Which biaxial strain in the (001) plane gives SiGe (Pm) the wanted mean nearest-neighbour distance

The question is at which biaxial strain in the (001) plane the mean nearest-neighbour distance of SiGe (Pm) reaches 2.4384 Å, within 0.0020 Å. I answered it with GFN1-xTB calculations in tblite 0.8.0. We can only run the calculations at -1, 0, +1 and +2 %.

The first run, at 0 %, gives 2.4501 Å. The value so far is too high. Since stretching a crystal usually moves its atoms apart, the next run was −1 %, which gave 2.4371 Å. The result is within the tolerance. The search is finished after two runs.